**Biaxial strain in the (0001) plane required for a given minimum direct gap of WSeS (R3m)**

Question: at which biaxial strain in the (0001) plane does the minimum direct gap of WSeS (R3m) reach 2.016 eV, within 0.020 eV? Calculations with GFN1-xTB in tblite are used to answer it. The settings at which a run can be performed are -0.75, 0, +0.75 and +1.5 %, and no intermediate values are available.

Starting point: 0 %, with a result of 2.138 eV. The value is too high. With a single run the direction is unknown, so a second run follows at +1.5 %, giving 1.908 eV. Fitting a straight line to the last two results puts the target near +0.80 %. The run is made at +0.75 %, the nearest available setting, and gives 2.021 eV. That lies within the tolerance, so no further run is needed. Total: three runs.